Finding the share of P replaced by Sb that gives GaP (zinc blende) a chosen lattice parameter a

This example asks at which share of P replaced by Sb the lattice parameter a of GaP (zinc blende) equals 5.4501 Å, to within 0.0300 Å. We answer it by calculations in VASP with PBEsol. Calculations are available only at the following settings: 0, 25, 50, 75 and 100 %.

The first run, at 25 %, gives 5.6064 Å. This lies above the target. To learn which way the value moves, we add a run at 75 %, and it gives 5.9424 Å. A linear estimate from the last two runs puts the target at about 2 %. The nearest setting we can use is 0 %, and it gives 5.4356 Å. With this, the target of 5.4501 Å is met within the tolerance, and the search is complete.